# Finding the pressure at which PdTe2 (CdI2 type) reaches a set basal-plane product of resistivity and mean free path

At which pressure does the basal-plane product of resistivity and mean free path of PdTe2 (CdI2 type) reach 12.4 ×10⁻¹⁶ Ω m², within 0.1 ×10⁻¹⁶ Ω m²? PBE calculations in GPAW answer this. No setting other than 0, 1.5, 3 and 6 GPa can be run.

Run one, at 0 GPa: 13.0 ×10⁻¹⁶ Ω m². The opening run, at an extreme setting, gave too high a value. That leaves settings on a single side. Next is 3 GPa, with a result of 12.1 ×10⁻¹⁶ Ω m². By a linear estimate the target lies at about 2.0 GPa. The run at 1.5 GPa, the nearest setting, gives 12.4 ×10⁻¹⁶ Ω m². This is within the tolerance, so the search ends.